The question here is which of 14 films that contain indium has an electron affinity of 4.2 eV, within 0.1 eV. The electron affinity is calculated with PBE in SIESTA, one candidate at a time.

The table below lists the band gap of each candidate, taken from earlier calculations.

\begin{tabular}{lrrr}
\hline
candidate & crystal structure & film & band gap (eV) \\
\hline
InN(11-20) & wurtzite & 9.0 Å & 0.5 \\
Cs2ScInF6(110) & Fm-3m & 13.4 Å & 4.0 \\
Al2Ga2InAs5(11-20) & R3m & 8.2 Å & 1.2 \\
La2ScInO6(010) & P2\_1/c & 8.6 Å & 2.6 \\
GaInSe3(11-20) & R3c & 13.6 Å & 0.5 \\
In3Sb2As(100) & I-4m2 & 4.6 Å & 1.0 \\
Al2GaIn2Sb5(11-20) & R3m & 4.5 Å & 1.3 \\
In3AsPN(11-20) & P3m1 & 8.1 Å & 0.6 \\
YScInN3(110) & I4mm & 9.5 Å & 0.7 \\
Ga4InSb5(11-20) & R3m & 8.9 Å & 0.7 \\
GaInAsN(11-20) & P3m1 & 5.7 Å & 0.5 \\
InCl(001) & – & 9 Å, In at the surface & 2.0 \\
Al2InP3(11-20) & P3m1 & 8.0 Å & 1.5 \\
InTe(100) & I4/mcm & 12.9 Å & 0.5 \\
\hline
\end{tabular}

Earlier results for films that contain indium show that those with a larger band gap mostly have a smaller electron affinity. This guides the choice of the next candidate.

The first candidate is YScInN3(110), and its electron affinity comes out as 2.8 eV. Since the result is too low, we move to InN(11-20), whose band gap of 0.5 eV is smaller. Its result is 4.9 eV. Since the result is too high, we move to In3AsPN(11-20), whose band gap of 0.6 eV is larger. Its result is 4.3 eV. This is the crystal we wanted, and the search ended after three runs.